The objective is to find, among 12 crystals of space group P-1 that contain oxygen, a crystal whose density is 5.0 g/cm³ within 0.1 g/cm³. Each candidate is calculated separately with rigid-ion Morse in LAMMPS. For all candidates, the mean atomic mass is available in advance, as given in the following table.

| candidate | mean atomic mass (u) |
|---|---|
| Li2TiCoO4 | 23.08 |
| BaGe2O5 | 45.32 |
| ZrTiSiSnO8 | 34.49 |
| ZrGe2SnO8 | 40.27 |
| ZrSiGeSnO8 | 36.55 |
| Si2GeSnO8 | 31.29 |
| ZrSi2GeO8 | 29.00 |
| ZrSiGe2O8 | 32.71 |
| TiGeSn2O8 | 40.49 |
| TiSi2GeO8 | 25.39 |
| MgGe2O5 | 31.20 |
| Li4GeO4 | 18.27 |

For crystals of space group P-1 that contain oxygen, earlier results indicate that the density is mostly higher where the mean atomic mass is higher. This trend is used to select the next candidate.

The first candidate is ZrTiSiSnO8, whose density comes out as 5.3 g/cm³. With the result too high, a candidate with a lower mean atomic mass is selected, namely ZrSiGe2O8 at 32.71 u. It yields 5.5 g/cm³. The calculation for ZrSiGe2O8 runs against the rule of thumb, moving the result away from the target. Other influences besides the mean atomic mass must be present. The search continues. To lower the result, the next crystal has a lower mean atomic mass: ZrSi2GeO8, at 29.00 u. Its calculation gives 5.0 g/cm³. The search is therefore complete, with this crystal as the result after three runs.